This search concerned the strain along [010] under uniaxial stress needed for WO3 (P2_1/c) to reach a band gap of 1.70 eV, within 0.01 eV. The band gap was calculated with PBE, using Quantum ESPRESSO 7.5. These calculations were based on structures that had earlier been relaxed with PBEsol. Only the settings -4.5, -3, -1.5 and 0 % were available for the runs.

The first value obtained, at 0 %, was 1.60 eV. At the outermost setting the value was too low. This left the settings on one side only, and of these -1.5 % was taken next. It gave 1.65 eV.

Drawing a straight line through the last two results placed the target near -3.0 %. The closest setting available was -3 %, and it gave 1.70 eV. The search was therefore finished, having reached 1.70 eV within the tolerance.

All runs described above are listed below in the order in which they were carried out.

| strain (%) | band gap (eV) |
|---|---|
| 0 | 1.60 |
| -1.5 | 1.65 |
| -3 | 1.70 |